## Screening crystals that contain sodium for their elastic constant C33

Which of 8 crystals that contain sodium has an elastic constant C33 of 35.5 GPa, within 5.0 GPa? To find out, the elastic constant C33 is calculated with CHGNet 0.3.0 in the chgnet package for one candidate at a time. The following table gives the mean nearest-neighbour distance for each candidate. All values come from earlier calculations.

\begin{tabular}{lr}
\hline
candidate & mean nearest-neighbour distance (Å) \\
\hline
Na2TaOsO6 (R-3) & 2.0568 \\
Na3Sb (P6\_3/mmc) & 3.1546 \\
NaCrS2 (P-3m1) & 2.5427 \\
Na3As (P6\_3/mmc) & 2.9850 \\
Na3P (P6\_3/mmc) & 2.8828 \\
Na2VOsO6 (R-3) & 2.0034 \\
NaTiAgWO6 (R3) & 1.9899 \\
NaSbO3 (R-3) & 2.0789 \\
\hline
\end{tabular}

Among crystals that contain sodium, a larger mean nearest-neighbour distance mostly goes with a lower elastic constant C33, as earlier results show. This tells us which candidates to try first.

The first candidate is Na3Sb. Its elastic constant C33 is 22.0 GPa. This is too low, so the next candidate should have a smaller mean nearest-neighbour distance. We take Na3As, with a mean nearest-neighbour distance of 2.9850 Å, and obtain 37.7 GPa. Since the result falls within the tolerance, the search ends with this crystal.